Among 11 crystals of space group P3m1, one with a shear modulus of 36.8 GPa is wanted, to within 4.0 GPa. The shear modulus is obtained for each candidate in turn with r2SCAN+D3(BJ), using the unnamed plane-wave code. Values of the mean nearest-neighbour distance for all candidates, obtained in earlier calculations, are collected in the table below.

```
candidate     mean nearest-neighbour distance (Å)
YScAlN3                                      2.21
Mg4Hg2Te3Se3                                 2.65
YScInN3                                      2.31
WMoSe3S                                      2.49
MgGeN2                                       1.87
ScGaN2                                       1.98
GeSeS                                        2.47
Ga4TeSeS2                                    2.43
Mo4TeS7                                      2.43
YScGaN3                                      2.24
Al4TeSeS2                                    2.43
```

Earlier results for crystals of space group P3m1 show that those with a larger mean nearest-neighbour distance mostly have a lower shear modulus. This trend, which holds for crystals of space group P3m1, guides the choice of candidates. Beginning with YScInN3, the result is 114.3 GPa. The result is above the target, which points to a crystal with a larger mean nearest-neighbour distance. Mg4Hg2Te3Se3, whose mean nearest-neighbour distance is 2.65 Å, gives 13.1 GPa. On a straight line through the two latest results, the target corresponds to a mean nearest-neighbour distance of about 2.57 Å. Among the remaining candidates WMoSe3S is nearest, with 2.49 Å. Its value is 39.2 GPa. The crystal sought has therefore been found, after three runs.